Calculations with PBE, carried out in SIESTA, are used to find the pressure at which Ca3PbO (Pm-3m) has a volume per atom of 22.768 Å³, to within 0.060 Å³. At settings other than 0, 1, 2 and 3 GPa, no runs could be done.

The first run, at 0 GPa, gives 23.204 Å³.

The current result is too high, and pressure lowers the volume per atom. This fixes the side on which the next setting is chosen. At 1 GPa the calculation gives 22.790 Å³.

Since this value satisfies the tolerance, the search terminates after two runs.